Dependence of the in-plane stress of Al3In4As4P3 (R3m) on biaxial strain in the (0001) plane

This section determines, by PBE calculations in CP2K, the biaxial strain in the (0001) plane for which the in-plane stress of Al3In4As4P3 (R3m) is 1.2 GPa, within 0.1 GPa. No settings other than -1, -0.5, +0.5 and +1 % are accessible to calculation.

A first calculation at +0.5 % gives a value of 0.7 GPa.

At this stage the result was too low. It is known that more stretching needs more tensile stress. Accordingly, the search moved to +1 %, where the calculated value was 1.3 GPa.

This satisfies the tolerance. In total the search comprised two runs.

By interpolation between the calculated points, the setting for exactly 1.2 GPa is about +0.917 %.